The effective electron mass across crystals of space group Fmm2: a search for a set value

The task is to find which of 11 crystals of space group Fmm2 has an effective electron mass of 0.413 mₑ, within 0.020 mₑ. The effective electron mass is calculated for one candidate at a time with PBE in VASP 6.6.1.

The candidates and their band gap, known from earlier calculations, are as follows.

```json
[
  {"candidate": "Cd3Br3ClF2", "band gap (eV)": 1.88},
  {"candidate": "Si3CO8", "band gap (eV)": 5.23},
  {"candidate": "Zn2Cd2SeS3", "band gap (eV)": 1.13},
  {"candidate": "Cs2SnI3Br2Cl", "band gap (eV)": 0.67},
  {"candidate": "Sc2Ag2TeSe3", "band gap (eV)": 1.35},
  {"candidate": "YScAl2In4N8", "band gap (eV)": 0.45},
  {"candidate": "Rb2Au2I3Cl3", "band gap (eV)": 0.63},
  {"candidate": "Cs2SnI3Cl3", "band gap (eV)": 0.85},
  {"candidate": "ZnCd3Te2Se2", "band gap (eV)": 0.45},
  {"candidate": "Zn3CdSe2S2", "band gap (eV)": 1.16},
  {"candidate": "Al2GaBN4", "band gap (eV)": 2.86}
]
```

The selection relies on a trend seen in earlier results for crystals of space group Fmm2: a larger band gap mostly accompanies a larger effective electron mass. Starting with Cs2SnI3Br2Cl, the calculated effective electron mass is 0.363 mₑ. With the value too low, the next choice is Zn2Cd2SeS3, whose band gap of 1.13 eV is larger. The calculation gives 0.121 mₑ. For Zn2Cd2SeS3, the result departs from the target instead of approaching it. This indicates that the band gap does not account for everything. The search continues nonetheless. As the result lies below the target, Cd3Br3ClF2 is chosen next for its larger band gap of 1.88 eV. It yields 0.281 mₑ. From the last two results, a linear estimate locates the target at a band gap of about 2.50 eV. Al2GaBN4, at 2.86 eV, is the closest candidate left and gives 0.412 mₑ. This meets the target within the tolerance, and the crystal sought is thus identified.